Screening crystals that contain tin for a target effective electron mass

Here the question is which of 11 crystals that contain tin reaches an effective electron mass of 0.800 mₑ, give or take 0.030 mₑ. The effective electron mass is computed for one candidate at a time, with PBEsol in VASP 6.6.1.

From earlier calculations we already know the band gap of every candidate, as the following table shows.

| candidate | structure | band gap (eV) |
|---|---|---|
| Tl2SnPbIBr5 | Pmmm | 0.457 |
| SrAl2SnO6 | R32 | 0.708 |
| Sr2HfSnO6 | I4/m | 4.137 |
| SrSn2PbO6 | P-6m2 | 2.462 |
| Mg4TiSnO8 | F-43m | 2.958 |
| Na8Ti3SnO12 | C2 | 2.958 |
| Si2SnCO8 | Imm2 | 2.370 |
| Li2SnF6 | P-31m | 5.135 |
| CdSnO3 | R32 | 0.442 |
| Sn4S7O | R3m | 0.817 |
| GeSn5N8 | F-43m | 0.374 |

The choice is guided by earlier results for crystals that contain tin, in which a larger band gap mostly goes with a larger effective electron mass. We start with Mg4TiSnO8, which gives 0.346 mₑ. Because the last result is too low, the next choice is Li2SnF6, a crystal with a larger band gap (5.135 eV). It gives 0.788 mₑ. That is within the tolerance, so the search ends with this crystal.